# Control of the biaxial strain in the (0001) plane to set the maximum zone-centre phonon frequency without LO shift of SiC5 (P3m1)

For SiC5 (P3m1), the biaxial strain in the (0001) plane required for a maximum zone-centre phonon frequency without LO shift of 1231.7 cm⁻¹ within 0.6 cm⁻¹ is located by successive PBEsol runs in VASP. Calculations are available only at the following settings: -1.5, -0.75, 0, +0.75 and +1.5 %.

At +0.75 %, the initial calculation yields 1229.0 cm⁻¹. This is below the target. A second run at -0.75 % establishes the direction and gives 1235.1 cm⁻¹.

The linear estimate is +0.09 %. The nearest setting, 0 %, is calculated next and gives 1231.7 cm⁻¹. With this result inside the tolerance, the search concludes after three runs.

The table below lists every run in the sequence in which it was carried out.

| strain (%) | max. phonon at Γ, no LO shift (cm⁻¹) |
|---|---|
| 0.75 | 1229.0 |
| -0.75 | 1235.1 |
| 0 | 1231.7 |